The aim is to find the pressure that brings the density of Li2Co3NiO8 (R3m) to 4.912 g/cm³, with a tolerance of 0.009 g/cm³. Runs were done with PBE in VASP 6.6.1. Only a fixed set of settings can be used for the runs, namely 0, 1.5, 3, 4.5 and 6 GPa.

The initial run was done at 0 GPa and yields 4.787 g/cm³. The value so far is too low. Since pressure raises the density, the next run uses 1.5 GPa, which gives 4.840 g/cm³.

A linear estimate from the last two runs puts the target at about 3.5 GPa. The closest setting available, 3 GPa, was used and gives 4.890 g/cm³. Moving in the same direction, a run at 4.5 GPa was made, since the last step did not go far enough. It yields 4.937 g/cm³. No setting was found that meets the tolerance. The target of 4.912 g/cm³ lies between the results for the neighbouring settings 3 GPa and 4.5 GPa, but neither result falls within tolerance. The closest is 3 GPa, with 4.890 g/cm³. A straight line between the two results reaches the target at about 3.7 GPa.

Each of the runs discussed above is collected in the table that follows, ordered as they were run.

| pressure (GPa) | density (g/cm³) |
|---|---|
| 0 | 4.787 |
| 1.5 | 4.840 |
| 3 | 4.890 |
| 4.5 | 4.937 |